Which of 12 crystals of space group Im-3m has a Young's modulus of 330.98 GPa, within 10.00 GPa? The Young's modulus is calculated with PET-OMAD-S in UPET, one candidate at a time.

Earlier calculations give the formation energy of each candidate, as listed in the table below.

| candidate | formation energy (eV/atom) |
|---|---|
| Al4RhIr3 | -0.969 |
| Zn7Pt3 | -0.248 |
| Sc3ZrRu4 | -0.577 |
| Sc4Cu3Ag | -0.257 |
| Sr3CaPb12 | -0.386 |
| Y3ScCu4 | -0.220 |
| V3Rh12Sb | -0.372 |
| Al3Ru4Si | -0.694 |
| Y4Cu3Ir | -0.394 |
| Ti4Be3Ru | -0.246 |
| Mg4Ag3Au | -0.335 |
| Ti3Ru4Si | -0.820 |

Among crystals of space group Im-3m, a higher formation energy mostly goes with a lower Young's modulus, according to earlier results. We use this to choose the next candidate.

Our first choice is Al3Ru4Si, and its Young's modulus is 284.80 GPa. The result is below the target. We therefore turn to a crystal with a lower formation energy, namely Ti3Ru4Si (-0.820 eV/atom), and obtain 324.82 GPa. The search is therefore complete after two runs, and this crystal is the answer.